Question: at which pressure does the shortest interatomic distance of MoSi2 (I4/mmm) reach 2.539 Å, within 0.004 Å? Calculations with PBEsol in the unnamed code answer it. Runs are available only at -2, -1, 0, 0.9, 2.1, 4.5, 9, 15, 22.5 and 30 GPa.

At 22.5 GPa, the first run gives 2.529 Å. So far the value is too low. The search moves to 2.1 GPa because pressure usually brings the atoms closer together. Result: 2.575 Å. A linear estimate from the last two runs puts the target at about 18.07 GPa. The next run is at 15 GPa, the nearest setting. Result: 2.548 Å. No setting meets the target. The target of 2.539 Å lies between the results for 15 GPa and 22.5 GPa, but neither is within the tolerance. The closest is 15 GPa, with 2.548 Å. A straight line between the two results reaches 2.539 Å at about 18.55 GPa.